### Finding the biaxial strain in the (001) plane that gives Rb2Se (antifluorite) a chosen band gap

Using PBE in CP2K, we look for the biaxial strain in the (001) plane at which Rb2Se (antifluorite) has a band gap of 1.884 eV, give or take 0.006 eV. Only the settings -1.2, 0, +1.2 and +2.4 % can be used for runs.

We start at 0 % and obtain 1.866 eV. That falls short of the target. To learn which way to move, we run a second calculation at +2.4 % and obtain 1.765 eV. The direction was wrong, so we go to the other side, to -1.2 %, and obtain 1.887 eV. Since this is close enough to 1.884 eV, within the tolerance, no further runs are needed. The search took three runs in total.